Searching point defects in crystals that contain silicon for a given maximum gap near the Fermi level

The question here is which of 13 point defects in crystals that contain silicon reaches a maximum gap near the Fermi level of 1.308 eV, within 0.100 eV. Candidates are calculated one after the other with GFN1-xTB, using tblite 0.8.0. Earlier calculations give the change in volume per atom for every candidate, as shown in the following table.

\begin{tabular}{lrrr}
\hline
candidate & crystal structure & defect & change in volume (\%) \\
\hline
SiGe5 & Imm2 & 20\% B & -3.02 \\
Si5SnC6 & P3m1 & In-doped, cell of 36 atoms & 1.48 \\
Si4SnC5 & P3m1 & 8.33\% Ga & 1.25 \\
Si5PbC6 & P3m1 & Ga-doped, cell of 36 atoms & 0.86 \\
TiSi3C4 & P-4m2 & Hf-doped, cell of 32 atoms & 2.38 \\
Si6SnC7 & R3m & 4.76\% B & 0.99 \\
SiC & R-3m & Ga-doped, cell of 28 atoms & 1.27 \\
Si3C5 & P-43m & B-doped, cell of 32 atoms & -2.86 \\
Si8GeSn & R3m & Bi-doped, cell of 40 atoms & 0.31 \\
Si3Ge2 & R-3m & P-doped, cell of 30 atoms & -0.68 \\
SiN2 & Pa-3 & Na-doped, cell of 48 atoms & 1.33 \\
SiGe5C6 & P31m & B-doped, cell of 36 atoms & 1.10 \\
SiGe & zinc blende & 3.7\% Ga & 0.54 \\
\hline
\end{tabular}

Among point defects in crystals that contain silicon, earlier results suggest that a larger change in volume per atom mostly goes with a larger maximum gap near the Fermi level. The search uses this to choose the next candidate. First, Si4SnC5 with 8.33% Ga is calculated. Its maximum gap near the Fermi level is 2.054 eV. The last result is too high, so a crystal with a smaller change in volume per atom is next: SiGe with 3.7% Ga, whose change in volume per atom is 0.54 %. It gives 0.308 eV. By a linear estimate from the last two results, the target corresponds to a change in volume per atom near 0.95 %. The closest remaining candidate is Si6SnC7 with 4.76% B (0.99 %), which yields 1.266 eV. The search stops here, since this crystal is the one that was looked for.